## Biaxial strain in the (001) plane as a handle on the density of In2Ag (I4/mcm)

For In2Ag (I4/mcm), we want the biaxial strain in the (001) plane that gives a density of 8.245 g/cm³ within 0.004 g/cm³. Calculations with r2SCAN in VASP 6.6.1 settle this. We can run the calculations at -0.8, 0, +0.8 and +1.6 %, and at no other settings.

Our first run is at 0 %. It yields 8.307 g/cm³.

Our value is too high. It is known that stretching a crystal usually lowers its density. Following that, we try +1.6 % and obtain 8.234 g/cm³.

With the target between the results at 0 % and +1.6 %, we choose +0.8 % next and obtain 8.254 g/cm³.

Between +0.8 % and +1.6 % the result crosses the target of 8.245 g/cm³, yet neither setting is close enough. The best we can offer is +0.8 %, which gives 8.254 g/cm³. Interpolating linearly between the two gives an estimate of about +1.16 %.